For SrBr2 (anatase), the isotropic strain giving a band gap of 4.33 eV within 0.01 eV is searched for, using PBE as implemented in the unnamed code. The settings considered here are restricted to 0, +0.82, +2.32 and +4.21 %.

The search is begun at 0 %, where 4.60 eV is found. Since the result at the outermost setting already exceeded the target, only settings on one side were left. The calculation was then repeated with +0.82 %, which gave 4.55 eV. A linear estimate from the last two runs places the target near +4.43 %. The closest setting available is +4.21 %, and it yields 4.33 eV. With this value, the target of 4.33 eV is met within the tolerance, so the search was ended after three runs.